## Finding the pressure that gives BiVO4 (I4_1/a) a chosen volume per atom

We want to know at which pressure the volume per atom of BiVO4 (I4_1/a) comes to 10.21 Å³, allowing a deviation of 0.10 Å³. Calculations with r2SCAN in the unnamed code give the answer. Keep in mind that the settings are fixed in advance. Only 0, 0.9, 1.8, 15, 18, 22.5, 30 and 45 GPa can be used.

As a starting point, we take 0 GPa. The result is 12.70 Å³. We know that pressure lowers the volume per atom. With the current value too high, this points to 18 GPa as the next setting, which gives 11.46 Å³. From the last two runs, a linear estimate gives about 36.15 GPa. The run at 30 GPa, the nearest setting available, yields 10.87 Å³. If we draw a straight line through the last two results, it meets the target at roughly 43.42 GPa. We use the closest setting, 45 GPa, and obtain 10.28 Å³. This is within the tolerance, so the search ends after four runs.